This search looks for the biaxial strain in the (10-10) plane at which the strain normal to the plane of Li2Mg3Au (P-3m1) comes to 0.843 %, within 0.100 %. Each run uses PET-OMat-S in UPET 0.3.1. Only the values -1.5, -0.75, +0.75 and +1.5 % can be sampled in the calculations.

We start at −0.75 %. The result is 0.519 %. The last value was too low. It is known that a crystal that is stretched in a plane usually gets thinner across it. This points to −1.5 % as the next setting. The run gave 1.064 %. The results for −1.5 % and −0.75 % lie on either side of the target of 0.843 %. These settings are neighbours. Neither is within the tolerance, so no setting fits. The nearest result is 1.064 %, from −1.5 %. Between the two, a straight line reaches the target at about −1.20 %.